ScAlInN3 (P3m1): setting the band gap by way of the biaxial strain in the (0001) plane

We want the biaxial strain in the (0001) plane at which ScAlInN3 (P3m1) has a band gap of 1.640 eV, give or take 0.004 eV. To find it we run WC calculations with Quantum ESPRESSO. Now, runs can be done at -1, -0.5, 0, +0.5 and +1 %, but not at any other setting.

Our opening run at 0 % yields 1.650 eV.

That is too high, and from a single run we can't tell which way to move, so the second run goes at -1 %. It gives 1.583 eV.

With the target bracketed by -1 % and 0 %, -0.5 % is the natural next setting. It gives 1.640 eV.

So we have hit the target of 1.640 eV within the tolerance, and it took three runs in total.